I wanted to know at which pressure the minimum direct gap of BaTiO3 (R3m) reaches 2.06 eV, within 0.02 eV. I answered this with calculations using PBEsol in FLEUR. My runs can be set up at 0, 2.5, 5 and 7.5 GPa and nowhere else.

I started at 5 GPa, which gives 2.18 eV. Since the result is too high and one run cannot show the direction, I ran a second calculation at 0 GPa. The result is 2.53 eV. Taking the last two runs and joining them by a straight line gives about 6.7 GPa for the target. Running 7.5 GPa, the closest available, gives 2.05 eV. I accepted this value, since it lies within the tolerance, and made no further runs.